Among 8 crystals that contain bismuth, one with a band gap of 2.8 eV within 0.1 eV is the goal. We compute the band gap candidate by candidate with RPBE in VASP. The crystal structures rest on a relaxation with PBE, carried out before the present calculations.

We already know the mean atomic mass of every candidate and list it below.

| candidate | structure | mean atomic mass (u) |
|---|---|---|
| Na2Bi2TeS3 | Cm | 86 |
| Mn2Rh2Bi3Sb | Pm | 133 |
| ScPb2BiO6 | Imm2 | 76 |
| ScBiO3 | I4/mcm | 60 |
| BiAsO4 | I4_1/a | 58 |
| PbBi | C2/m | 208 |
| LiTl2Bi3Se6 | C2/m | 126 |
| Ge2BiSb3Te8 | Cm | 124 |

Earlier results indicate that, within crystals that contain bismuth, the band gap is mostly smaller where the mean atomic mass is higher. This trend guides the selection.

We begin with ScBiO3 and obtain 1.0 eV. Since the value is too low, the search moves to BiAsO4, whose mean atomic mass is lower at 58 u. Its result is 2.7 eV. With this result, the search has found the crystal it looks for.